For WTe2 (single layer), the biaxial strain in its plane was sought at which the ionisation energy equals 4.645 eV, within 0.006 eV. The answer was obtained from PBE calculations in VASP. Runs can only be carried out at the following settings: -1.5, -0.75, 0, +0.75 and +1.5 %.

At −1.5 %, the first run gave 4.629 eV. Since the first run already used an extreme setting and its value came out too low, the search could only continue in one direction. The next run was made at −0.75 %, which gave 4.657 eV. The search ended without a suitable setting. The results for −1.5 % and −0.75 %, which are neighbours among the available settings, enclose the target of 4.645 eV, yet both lie outside the tolerance. −0.75 % comes closest, at 4.657 eV, and linear interpolation between the two gives about −1.07 % for the target.